The task: find the biaxial strain in the (100) plane at which SnO2 (rutile) has an in-plane stress of -8.171 GPa, within 0.800 GPa. We calculate with PBEsol in the unnamed plane-wave code. Runs are available at -3, -1.5, +1.5 and +3 % and at no other setting, so the answer must be one of these.

At -1.5 %, our first run yields -3.830 GPa.

The value so far is too high. Since more stretching needs more tensile stress, we move to -3 %, which gives -7.728 GPa. This result meets the target within the tolerance, and the search ends.